## Finding the biaxial strain in the (001) plane that gives Si2GeC (Pmn2_1) a chosen volume per atom

We want to know at which biaxial strain in the (001) plane the volume per atom of Si2GeC (Pmn2_1) reaches 15.21 Å³, within 0.03 Å³. We answer this with PET-MAD-S 1.6 calculations in UPET 0.3.1. Runs are available at -0.75, 0, +0.75 and +1.5 % and at no other settings.

A first calculation at 0 % returns 14.85 Å³. The value obtained so far is too low. Since stretching a crystal usually gives it more volume, the next run uses +1.5 %, which gives 15.21 Å³. The result is close enough to the target of 15.21 Å³, and no further runs are needed.